At which biaxial strain in the (0001) plane does the minimum direct gap of AlGa5N6 (P31m) reach 2.09 eV, within 0.01 eV? We answer this with PBEsol calculations in Quantum ESPRESSO. Before these calculations, all structures had been relaxed with PBE. Runs are only possible at the settings -0.75, 0, +0.75 and +1.5 %.

The first run, at 0 %, gives 2.05 eV. The result lies below the target. To find the direction, a second run at +0.75 % follows, giving 1.98 eV. The last two runs, joined by a straight line, point to about -0.43 %. The closest setting we can use is -0.75 %, giving 2.08 eV. With 2.08 eV at -0.75 %, the target of 2.09 eV is reached after three runs.